## Finding the biaxial strain in the (001) plane that gives LiNbSO2 (Cc) the band gap we want

The question here is simple: which biaxial strain in the (001) plane gives LiNbSO2 (Cc) a band gap of 1.757 eV, to within 0.008 eV? We answer it step by step with HSE06@PBE calculations in GPAW. Before these calculations, the crystal structures were relaxed with a different method, PBEsol. Each calculation has to use one of the settings listed here: 0, +0.75, +1.5 and +2.25 %.

The first run, at 0 %, gives 1.859 eV. Our first run sat at one end of the range of settings, and the value it gave was too high. The only way forward is towards the other end, so we try +0.75 % next and obtain 1.806 eV. The last two runs define a straight line, which crosses the target near +1.44 %. The closest setting on offer is +1.5 %. It gives 1.756 eV. This is near enough to 1.757 eV, so we stop after three runs.